Our aim is a lattice parameter a of 3.242 Å for Sc3AlInN5 (Imm2), within 0.009 Å, by choosing the share of Sc replaced by Y. We find the right setting through r2SCAN calculations done with VASP 6.6.1. Only the following settings can be computed: 0, 33.3, 66.7 and 100 %.

At 0 %, the first calculation yields 3.140 Å. Since the first run sat at an extreme setting and gave too low a value, only one direction is left to search. The next run used 33.3 %. It gave 3.180 Å. By a linear estimate through the last two runs, the target lies near 85 %. The run at 100 %, the nearest available setting, gives 3.317 Å. A straight line through the last two runs reaches the target at about 63 %. The nearest setting available is 66.7 %, which gives 3.245 Å. That lies close enough to the target of 3.242 Å, and the search is complete after four runs.